This section asks what biaxial strain in the (010) plane brings the band gap of ZnSiN2 (Pna2_1) to 3.926 eV. A tolerance of 0.010 eV applies, and the calculations use r2SCAN in GPAW. The accessible settings are limited to 0, +0.8, +1.6 and +2.4 %.

At 0 %, the first calculation gives 3.957 eV.

The first run used an extreme setting, and its value was too high. Only settings on one side therefore remain. The next run uses +0.8 %. It gives 3.887 eV.

Between 0 % and +0.8 % there is no further setting to try. The target of 3.926 eV lies between their results, yet both miss the tolerance. The nearer result, 3.957 eV, belongs to 0 %. A linear estimate puts the crossing at about +0.35 %.